Searching among crystals that contain aluminium for a given minimum direct gap

The task was to find which of 11 crystals that contain aluminium had a minimum direct gap of 5.17 eV, within 0.10 eV. The minimum direct gap was calculated with r2SCAN in the unnamed plane-wave code for one candidate at a time.

Earlier calculations had given the volume per atom for each candidate, as shown in the following table.

| candidate | structure | volume per atom (Å³) |
|---|---|---|
| AlSe | Pnnm | 26.672 |
| ScAlO3 | R-3 | 10.030 |
| AlGa2In3As6 | C222 | 25.512 |
| LaYAl2O6 | I-42m | 10.516 |
| Y3Sc2AlN6 | C2/m | 12.626 |
| Al2InSb3 | Imm2 | 31.209 |
| Al2Ga3As5 | Imm2 | 22.808 |
| AlIn3N4 | Pm | 14.155 |
| AlGaIn4N6 | Cm | 13.868 |
| AlAgHg2Te4 | I-42m | 33.045 |
| ScAl2N3 | P6_3mc | 11.686 |

Earlier results for crystals that contain aluminium showed that those with a larger volume per atom mostly had a smaller minimum direct gap, and this was used to guide the choice of candidates.

The first candidate was LaYAl2O6, with a calculated minimum direct gap of 4.18 eV.

Since the result was below the target, I moved to a smaller volume per atom and took ScAlO3 (10.030 Å³). This gave 5.12 eV.

The result was within the tolerance, so this crystal was the one looked for.